## A target defect formation energy among point defects in crystals that contain nitrogen

Here the search runs over 11 point defects in crystals that contain nitrogen. The aim is a defect formation energy of 2.8 eV, within 0.4 eV, and each candidate is calculated separately with MACE-MPA-0 in MACE 0.3.16.

The following table gives, for each candidate, the outward shift of the neighbours obtained in earlier calculations.

| candidate | crystal structure | defect | mean outward shift of neighbours (Å) |
|---|---|---|---|
| Ta2NbVN4 | Cm | V-on-Ta antisite (site 1 of 2), cell of 24 atoms | −0.020 |
| B6PN5 | P31m | B vacancy (next to 3 N), cell of 35 atoms | 0.217 |
| TaVN2 | P-6m2 | Ta vacancy, cell of 35 atoms | 0.056 |
| YSc2In2N5 | C2/m | Sc-on-In antisite, cell of 30 atoms | −0.054 |
| MgHf3N4 | Pm-3m | Mg vacancy, cell of 31 atoms | 0.076 |
| InAlN2 | P3m1 | In-on-Al antisite, cell of 36 atoms | 0.214 |
| Zr3Hf2TiN6 | P3m1 | Hf vacancy (site 2 of 2), cell of 47 atoms | 0.098 |
| Y2Sc3InN6 | Pm | Sc vacancy (site 3 of 3), cell of 35 atoms | 0.267 |
| Y2ScGaN4 | R3m | Y vacancy (site 1 of 2), cell of 31 atoms | 0.145 |
| Si3Ge2SnN8 | C2 | Si-on-Ge antisite, cell of 28 atoms | −0.098 |
| Si2GeN4 | R3m | Si vacancy (4-fold site), cell of 27 atoms | 0.157 |

For point defects in crystals that contain nitrogen, previous results indicate that the outward shift of the neighbours and the defect formation energy tend to rise together, those with a larger outward shift of the neighbours mostly having a higher defect formation energy. We use this to pick candidates.

We begin with the Y vacancy in Y2ScGaN4 and obtain 6.5 eV. This is too high, so the next candidate should have a smaller outward shift of the neighbours: the Mg vacancy in MgHf3N4, with an outward shift of the neighbours of 0.076 Å. It gives 1.4 eV. A straight line through the last two points meets the target at an outward shift of the neighbours of about 0.095 Å. The nearest candidate left, the Hf vacancy in Zr3Hf2TiN6 with 0.098 Å, gives 3.0 eV. Its result lies within the tolerance of the target, so this is the crystal sought, found after three runs.